Among 14 crystals that contain magnesium, I look for one with a band gap of 0.75 eV, allowing 0.09 eV either way. Each candidate is calculated separately with LDA in Elk. For the structures themselves I relied on a prior relaxation with PBEsol. The table below gives the mean atomic mass of each candidate, which is known in advance.

| candidate | structure | mean atomic mass (u) |
|---|---|---|
| MgSe | NiAs type | 51.64 |
| MgAlAg2 | Heusler | 66.76 |
| LiMgP | half-Heusler | 20.74 |
| MgZnO2 | P4/mmm | 30.42 |
| LaMgAg2 | Heusler | 94.74 |
| MgTl | CsCl type | 114.34 |
| Mg2Ge3 | C2/m | 53.30 |
| MgCd2Se3 | P3m1 | 81.01 |
| MgPb2S3 | P-3m1 | 89.15 |
| LaMgScO4 | I4mm | 38.88 |
| CaMgAsCl | Pmm2 | 43.69 |
| MgTe | wurtzite | 75.95 |
| Mg2SeS | R-3m | 39.91 |
| Ca2MgS3 | Immm | 33.44 |

Earlier results for crystals that contain magnesium show that those with a higher mean atomic mass mostly have a smaller band gap. I use this to guide my choice.

For MgPb2S3, the first crystal I calculate, the result is 0.30 eV. The value falls short of the target, so I move to MgTe, whose mean atomic mass of 75.95 u is lower. The calculation gives 2.28 eV. From the last two results, a straight line suggests a mean atomic mass near 86.15 u. I take MgCd2Se3, the nearest of those left at 81.01 u, and obtain 0.80 eV. This is the crystal I was looking for, so the search ends here.